## Finding the pressure that gives WMo (R-3m) the wanted density

This entry searches for the pressure at which the density of WMo (R-3m) is 14.567 g/cm³, allowing 0.030 g/cm³. PBEsol calculations in VASP supply the values. For reference, the settings that can be run are 0, 3, 6 and 12 GPa. Values in between cannot be computed directly.

First run: at 12 GPa, the value is 15.159 g/cm³. So far the result is too high. It is known that pressure raises the density. That points to 6 GPa as the next setting, and it gives 14.873 g/cm³. A straight line through the last two runs reaches the target at about -0.4 GPa. The nearest available setting is 0 GPa, which gives 14.569 g/cm³. That is close enough to the target of 14.567 g/cm³, and the search stops after three runs.